Among 11 crystals that contain tin, we look for one with a Debye temperature of 166.0 K, to within 20.0 K. Candidates are calculated one after another with r2SCAN in VASP. Earlier calculations give the mean nearest-neighbour distance for each candidate, as listed below.

```
candidate	structure	mean nearest-neighbour distance (Å)
Sn2SbI	P-6m2	3.18
Sr2TiSnO6	Fm-3m	2.13
GeSnS4	I-4	2.26
SiGeSn2O8	Pmmm	1.90
Cd2GeSnAsP3	P1	2.43
Si6SnPb	R3m	2.45
Cd2SnO4	spinel	2.08
SiSn	rock salt	2.81
Rb2SnCl6	Fm-3m	2.70
ZrCo2Sn	Heusler	2.71
SnSiO4	P-42_1m	1.83
```

For crystals that contain tin, earlier results indicate that the Debye temperature is mostly lower where the mean nearest-neighbour distance is larger. The choice of candidates follows this trend.

We start with GeSnS4. The result is 206.6 K. To lower the result, Si6SnPb is taken next, with a larger mean nearest-neighbour distance of 2.45 Å. It gives 379.2 K. Si6SnPb breaks the rule of thumb: its result is further from the target. Other factors than the mean nearest-neighbour distance matter here. The search continues. To lower the result, SiSn is taken next, with a larger mean nearest-neighbour distance of 2.81 Å. It gives 268.7 K. Fitting a straight line to the last two results gives a mean nearest-neighbour distance of roughly 3.14 Å. Of those left, Sn2SbI (3.18 Å) is nearest, and its value is 165.5 K. The tolerance is met, and the search ends with this crystal.